**Search over biaxial strain in the (001) plane for a target strain normal to the plane of Ni4AgAuSn2 (P4/mmm)**

Search over biaxial strain in the (001) plane for Ni4AgAuSn2 (P4/mmm). Target strain normal to the plane: 2.75 % within 0.30 %. Each run is a MACE-MPA-0 calculation in MACE 0.3.16. The choice is limited to -1.5, -0.75, +0.75 and +1.5 %. Runs at other settings are not possible.

Run 1, at +1.5 %: −2.55 %. A crystal that is stretched in a plane usually gets thinner across it. The value so far is too low. So −0.75 % is tried next. It gives 1.38 %.

Drawing a straight line through the two latest runs points to about −1.53 %. So the next run is at −1.5 %, which gives 2.79 %. This is close enough. The search is complete after three runs.